The aim is to find the biaxial strain in the (100) plane at which the in-plane stress of SiO2 (I-42d) reaches −2.201 GPa, within 0.200 GPa, using PBEsol calculations in GPAW. The available settings are -2.4, -1.2, +1.2 and +2.4 %, and runs at settings in between are not possible.

At +2.4 %, the first result is 2.209 GPa. The value so far is too high. Because more stretching needs more tensile stress, the next run uses −1.2 %, which gives −1.142 GPa.

Using a straight line through the two latest results gives about −2.3 %, and the run at −2.4 %, the nearest setting, gives −2.309 GPa. Here the result falls within the tolerance around the target −2.201 GPa, and the search ends.